Which of the 10 crystals of space group I-4 reaches a lattice parameter c of 10.427 Å, within 0.050 Å? To answer this, r2SCAN+SOC calculations in the unnamed code are run for one candidate at a time.

Known in advance, the mean atomic mass of the candidates is shown below.

| candidate | mean atomic mass (u) |
|---|---|
| LiCuHgPbTe4 | 123.58 |
| TlCu2BSe4 | 82.27 |
| ZnAg2SnS4 | 66.01 |
| In2AgAuS4 | 82.84 |
| In2CuAgS4 | 66.16 |
| MgCuAgSiSe4 | 67.46 |
| NaGaSnS4 | 48.52 |
| Cd2SiGeAs4 | 78.15 |
| ZnCuAgSnS4 | 60.47 |
| GaAgSnS4 | 60.65 |

In earlier results for crystals of space group I-4, the lattice parameter c is mostly larger where the mean atomic mass is higher. This is used to choose the next candidate. The first candidate is MgCuAgSiSe4, with a lattice parameter c of 11.268 Å. Too high. Next comes NaGaSnS4, whose mean atomic mass is lower, at 48.52 u, and its result is 9.153 Å. Linear estimation from the last two results suggests a mean atomic mass of about 59.93 u. With 60.47 u, ZnCuAgSnS4 is the nearest candidate left. It yields 11.038 Å. No remaining candidate has a mean atomic mass between 48.52 u and 60.47 u, which is where the results so far and the guiding rule put the wanted crystal. The search therefore ends without finding it. The nearest value was 11.038 Å, obtained for ZnCuAgSnS4.